Target: a volume per atom of 12.98 Å³ for Ga3NO3 (P6_3/m), give or take 0.01 Å³. The setting to find is the biaxial strain in the (0001) plane. Calculations are done with PBEsol in VASP. The available settings are -0.5, 0, +0.5 and +1 %. There are no runs at any other setting.

The first calculation, at 0 %, yields 13.06 Å³. We know that stretching a crystal usually gives it more volume. With the current value too high, that points to −0.5 %, and the run there gives 12.98 Å³. This lies within the tolerance of the target, and the search is done.